We searched for the biaxial strain in the (0001) plane that gave Al2GaSb2As (P3m1) a volume per atom of 27.17 Å³, within 0.05 Å³. The calculations used PBE in the unnamed plane-wave code. We could run the calculations at -2.25, -1.5, -0.75 and 0 % and at no other settings.

A first run at 0 % came out at 27.79 Å³. Stretching a crystal usually gives it more volume. The value so far was too high, so this fixed the side to search. We ran -1.5 % and obtained 27.17 Å³. This was within the tolerance. The search stopped.